Goal: find the biaxial strain in the (0001) plane at which Na2TaNbO6 (R3) has a minimum direct gap of 2.66 eV, within 0.02 eV. We use PBE calculations in the unnamed code. The data set covers -3, -1.5, 0, +1.5 and +3 % and no other settings.

We start at 0 %. This gives 2.80 eV. This is too high. One run does not show which way to go, so a second run is made at −1.5 %. It gives 2.89 eV. By a straight line through the last two points, the target lies at about +2.3 %. Nearest setting: +3 %. Result: 2.65 eV. The target is met within the tolerance. The search ends after three runs.